### Selecting from crystals that contain tin on the basis of volume per atom

Which of 10 crystals that contain tin has a volume per atom of 26.69 Å³, within 0.50 Å³? The volume per atom is calculated with PBE in VASP for one candidate at a time. Listed below is the mean atomic mass of every candidate, which is known in advance.

```
candidate	mean atomic mass (u)
Tb3Co8Sn4 (P6_3mc)	95
CsRbSnI6 (F-43m)	122
AuSn4 (Ccce)	134
ZnSnH6 (Imma)	24
PrAlSn (I4_1md)	96
SnO2 (I-42d)	50
Sr2HfSnO6 (P4/mbm)	57
HfSn3O8 (Immm)	55
LaMnNi4Sn (P6_3/mmc)	78
Ba2TiSnO6 (P4mm)	54
```

Since earlier results for crystals that contain tin show a higher mean atomic mass mostly going with a larger volume per atom, the candidates are chosen accordingly. To begin with, LaMnNi4Sn is calculated and yields 15.50 Å³. The value falls short, so the choice falls on a higher mean atomic mass: CsRbSnI6 (122 u) yields 47.56 Å³. A straight line through the last two results puts the target at a mean atomic mass of about 93 u. Of those left, Tb3Co8Sn4 comes nearest (95 u), and it gives 17.11 Å³. Linear estimation from the last two results suggests a mean atomic mass of about 103 u. Nearest among those left is PrAlSn, with 96 u, which gives 26.51 Å³. Since this is within the tolerance of the target value, this crystal is the one that was looked for, found after four runs.